# Selecting among crystals that contain hafnium by formation energy

The aim is to find, among 12 crystals that contain hafnium, a crystal whose formation energy comes to -0.602 eV/atom within 0.100 eV/atom. The formation energy of one candidate at a time is calculated with PBEsol in GPAW. Earlier calculations give the mean nearest-neighbour distance of each candidate, and these values are listed in the following table.

| candidate | structure | mean nearest-neighbour distance (Å) |
|---|---|---|
| HfVNiPt5Si8 | Pm | 2.415 |
| HfTiRuN3 | P3m1 | 2.143 |
| HfTa6NbC4 | Cm | 2.182 |
| HfSi2SnO8 | Pm | 1.868 |
| MgHfZnSnO6 | R3 | 2.020 |
| HfNiSiGe | Pm | 2.451 |
| Zr3Hf3N8 | R-3m | 2.113 |
| HfZn2SiO6 | R3 | 1.867 |
| Hf3Ge2SnC2 | Pmm2 | 2.268 |
| La4Zr2HfO12 | R-3 | 2.133 |
| ZrHf2NbN4 | Cmmm | 2.236 |
| BaHf2SnO6 | P4/mmm | 2.236 |

Among crystals that contain hafnium, earlier results indicate that a larger mean nearest-neighbour distance mostly goes with a higher formation energy, so the search was steered by the mean nearest-neighbour distance of each candidate. For Zr3Hf3N8, the first crystal tried, the result is -1.676 eV/atom. To bring the value up, the search turns to Hf3Ge2SnC2, which has a larger mean nearest-neighbour distance of 2.268 Å. Its result is 0.158 eV/atom. According to a linear estimate based on the last two results, a mean nearest-neighbour distance of about 2.204 Å should meet the target. Of the remaining candidates, HfTa6NbC4 lies closest at 2.182 Å, and the calculation returns -0.641 eV/atom. This crystal is therefore the one the search was looking for, found after three runs.